## Sifting through crystals of space group Cm for a given formation energy

The search here runs through 12 crystals of space group Cm, looking for a formation energy of −0.59 eV/atom within 0.07 eV/atom. Each candidate is calculated in turn with PBEsol, using VASP. Previous calculations supply the volume per atom for all of the candidates, collected here.

```
candidate,volume per atom (Å³)
Sc3AlInN5,10.9
NiPt6IrSi8,14.4
Mo4TeSe7,22.0
La3AlO6,14.3
MgVAsO6,12.4
Mg6BiAs3,22.8
La4C4S3O,20.8
Al2B3N5,8.8
Y2Al3GaN6,12.7
NbV2RuO8,12.0
ZrHfTi3MoN6,10.2
CuAg2Se2C3SN3,21.5
```

Earlier results for crystals of space group Cm show that those with a larger volume per atom mostly have a higher formation energy as well, which helps guide the choice. To begin, Sc3AlInN5 is calculated. Its formation energy is −1.41 eV/atom. Below the target, then. Next in line is NiPt6IrSi8, chosen for its larger volume per atom of 14.4 Å³, and it gives −0.74 eV/atom. To bring the value up, a crystal with a larger volume per atom is chosen: La4C4S3O, at 20.8 Å³. It gives −1.24 eV/atom. Against expectation, La4C4S3O lands further from the target. Clearly volume per atom alone does not decide the outcome, and the search continues. Since the value is below the target, Mg6BiAs3 follows, its volume per atom of 22.8 Å³ being larger. It returns −0.49 eV/atom. The last two points suggest, along a straight line, a volume per atom near 22.5 Å³. Among those left, Mo4TeSe7 is closest at 22.0 Å³, and its result is −0.56 eV/atom. This is the crystal the search was looking for, found after five runs.